Finding the biaxial strain in the (0001) plane that gives Li6TeO6 (R-3) a desired volume per atom

Calculations with PET-OMAD-S in UPET are used to determine the biaxial strain in the (0001) plane at which Li6TeO6 (R-3) reaches a volume per atom of 10.294 Å³, allowing a deviation of 0.020 Å³. Calculations are available only at 0, +1.2, +2.4 and +3.6 %, so the answer can be given only in terms of these settings.

The first setting tried is 0 %, which gives 10.153 Å³.

The present value is too low. Given that stretching a crystal usually gives it more volume, the appropriate step is towards +1.2 %, and the run at that setting returned 10.280 Å³. This lies within the tolerance of the target, and the search therefore ends here.